Matching a target density within a set of crystals that contain gallium

Sought: which of 11 crystals that contain gallium has a density of 4.13 g/cm³, within 0.10 g/cm³. The density is calculated with HSE06 in the unnamed code, one candidate at a time. The candidates, with their known mean atomic mass:

| candidate | structure | mean atomic mass (u) |
|---|---|---|
| AlGaInSb3 | Cm | 96 |
| GaIn | Cmmm | 92 |
| Li3AlGa2O6 | Cm | 24 |
| ScGaB2O6 | R-3 | 23 |
| Ga4Bi3Sb | P-43m | 128 |
| InGaZnO4 | R3m | 45 |
| GaAlAs2 | P3m1 | 62 |
| GaN | rock salt | 42 |
| ScGa3C3 | P6_3/mmc | 41 |
| MnGa4 | Im-3m | 67 |
| GaHO2 | Pnma | 26 |

Earlier results for crystals that contain gallium show that those with a higher mean atomic mass mostly have a higher density. This was used to guide the choice.

1. AlGaInSb3 is calculated first. Its density comes out as 5.15 g/cm³.
2. The result is too high, so a crystal with a lower mean atomic mass is taken next: GaAlAs2, with 62 u. It gives 4.46 g/cm³.
3. Linear estimate: a mean atomic mass of about 46 u. Nearest remaining candidate: InGaZnO4, at 45 u. Result: 6.39 g/cm³.
4. The result for InGaZnO4 moved away from the target, against the rule of thumb. So the mean atomic mass is not all that counts. The search continues. Since the last value exceeds the target, a candidate with a lower mean atomic mass is chosen. ScGaB2O6 (23 u) gives 4.16 g/cm³.

This crystal is the one sought, and the search ends.